Which of 12 crystals that contain calcium has a density of 4.715 g/cm³, to within 0.100 g/cm³? We calculate the density with PBEsol in CP2K, one candidate at a time. The table below lists the mean atomic mass of each candidate, which is already known.

| candidate | mean atomic mass (u) |
|---|---|
| CaC2 (I4/mmm) | 21.37 |
| CaGaSnH (P3m1) | 57.38 |
| Ca6SiGeN2 (Fm-3m) | 36.92 |
| Ca3ZnO (Pm-3m) | 40.32 |
| CaGeS2 (R-3m) | 44.21 |
| CaTi2SnO6 (P4/mmm) | 35.05 |
| Ca2ZrTaO6 (P4/mmm) | 44.83 |
| CaCuP (P6_3/mmc) | 44.87 |
| BaCaTi2O6 (P4mm) | 36.91 |
| SrCaZr2O6 (P4/mmm) | 40.61 |
| Ca3Ag3As2P (P-6) | 69.41 |
| Sr2CaWO6 (I4/m) | 49.52 |

Earlier results for crystals that contain calcium show that those with a higher mean atomic mass mostly have a higher density. We use this to guide the choice.

We begin with Ca3Ag3As2P, for which the calculation gives 5.628 g/cm³. This is too high, so we turn to a crystal with a lower mean atomic mass: CaGaSnH, whose mean atomic mass is 57.38 u. It gives 4.745 g/cm³. This value is within the tolerance, so this crystal is the one we wanted.